For Hf3PbO8 (Immm), the question is which biaxial strain in the (001) plane brings the band gap to 1.632 eV within 0.030 eV. Calculations with rev-vdW-DF2 in CP2K were used to find out. In practice, runs were possible at the following settings and no others: -3, -2, -1 and 0 %.

The first run, at 0 %, gives 1.092 eV.

The first run used the setting at one end of the available range, and the value it gave was too low. This meant that only the settings on one side of it were left to try, so the next run used -2 %, which gave 1.451 eV.

A straight line through the last two runs reaches the target at about -3.0 %. The nearest available setting is -3 %, which gives 1.639 eV.

Since this is within the tolerance, the search stopped at this point, having taken three runs.